## Searching crystals that contain gallium for a target band gap

The target is a band gap of 2.9 eV, within 0.2 eV, and the candidates are 11 crystals that contain gallium. Calculations with TASK in VASP 6.6.1 are run for one candidate after another. The calculations start from structures that were relaxed earlier with r2SCAN. For all candidates, the mean atomic mass is available before the search begins. The values are as follows.

| candidate | structure | mean atomic mass (u) |
|---|---|---|
| AlGa3O6 | R3 | 33.21 |
| Al3GaAsP3 | Pmm2 | 39.81 |
| NbGaO4 | P2/c | 37.77 |
| ScGa5N6 | P-4m2 | 39.80 |
| Ga2In5P7 | R3m | 66.45 |
| GaP | P4_2/mnm | 50.35 |
| Mn3CrGa2 | Amm2 | 59.38 |
| GaSb | rock salt | 95.74 |
| MnCr3Ga2 | Amm2 | 58.40 |
| ZnGa2SiN4 | I-42m | 36.12 |
| GaN | zinc blende | 41.87 |

Earlier results for crystals that contain gallium show that those with a higher mean atomic mass mostly have a smaller band gap. The next candidate is chosen with this in mind.

The first crystal to be calculated is GaSb, and the result is 0.0 eV.

Since the value is too low, a candidate with a lower mean atomic mass is chosen next. This is Ga2In5P7, whose mean atomic mass is 66.45 u, and its result is 1.4 eV.

The last two results, joined by a straight line, meet the target at a mean atomic mass of about 35.07 u. Of the remaining crystals, ZnGa2SiN4 (36.12 u) is closest. It gives 3.7 eV.

From the last two points, a straight line predicts a mean atomic mass of roughly 46.67 u. The nearest remaining crystal is GaP, with 50.35 u. It yields 2.0 eV.

By a straight line through the two latest results, the target lies near a mean atomic mass of 42.82 u. So next is GaN, at 41.87 u: 2.7 eV.

That meets the target of 2.9 eV within the tolerance, and the search stops after five runs.